We ask which of 10 crystals of space group Fm-3m has a band gap of 4.68 eV, within 0.10 eV. The band gap is calculated with GLLB-SC in GPAW 26.7.0, one candidate at a time. Before these calculations, the crystal structures had been relaxed with r2SCAN.

The table below lists the mean atomic mass of each candidate, which is already known.

```
candidate  mean atomic mass (u)
Ba2ZrTiO6                 50.97
Cs2GeCl6                  61.24
Cs2TiCl6                  58.49
K2PbF6                    44.38
Rb2PbCl6                  65.65
Cs2TeI6                  128.31
Ba2HfTiO6                 59.70
Ba2BiSbO6                 70.14
K3Bi                      81.57
Rb2PtI6                  125.27
```

Earlier results give a useful pointer here: among crystals of space group Fm-3m, those with a higher mean atomic mass tend, in most cases, to have a smaller band gap.

The first candidate is Cs2GeCl6, and its band gap comes out as 4.27 eV.

As the value is too low, the next candidate should have a lower mean atomic mass. For Ba2ZrTiO6, with 50.97 u, the calculation gives 4.67 eV.

That crystal meets the target within the tolerance, so the search concludes here, having taken two runs.